For LaCrAsO (P4/nmm), we look for the pressure at which the change in volume per atom comes to -1.595 % within 0.200 %. All runs use PBEsol and are done in Quantum ESPRESSO. Runs can be done at 1.5, 3, 4.5 and 6 GPa, but not at any setting in between or beyond.

At 4.5 GPa, the first result is -4.478 %. The value is below the target, but one run alone cannot tell us which way to move. A second run at 3 GPa gives -3.100 %. A linear estimate from the last two runs points to about 1.4 GPa. We use 1.5 GPa, the nearest setting we can run, and obtain -1.604 %. That meets the target of -1.595 %. The search is complete after three runs.